We want to find which of 13 crystals that contain beryllium has an effective electron mass of 0.30 mₑ, within 0.02 mₑ. We calculate the effective electron mass for one candidate at a time with PBEsol in VASP 6.6.1. The table below lists the band gap for each candidate, taken from earlier calculations.

```
candidate           band gap (eV)
BeCd2SeS2 (Imm2)              1.5
Be4Te3Se (P-4m2)              1.7
Na2Be2SbAs (P-6m2)            0.7
ZnBeHgTe3 (Cm)                0.9
BeO (P4_2/mnm)                7.1
Be2GeSnP4 (I-4)               0.8
BaBe2N2 (I4/mcm)              1.2
ZnBe2H6 (C222)                4.9
BeCd5SeS5 (Cm)                1.2
ZnBeGe2N4 (I-4)               2.4
BeMoO4 (F-43m)                4.0
Be2Cd3Te5 (R3m)               1.1
BeAg2SiS4 (P1)                1.6
```

Among crystals that contain beryllium, a larger band gap mostly goes with a larger effective electron mass, according to earlier results. This guides which candidate I pick next.

Our first calculation treats Be4Te3Se and gives an effective electron mass of 0.36 mₑ. With the result above the target, we turn to a smaller band gap. The candidate BeAg2SiS4 has a band gap of 1.6 eV and gives 0.30 mₑ. The search stops here, after two runs, because this crystal meets the target closely enough.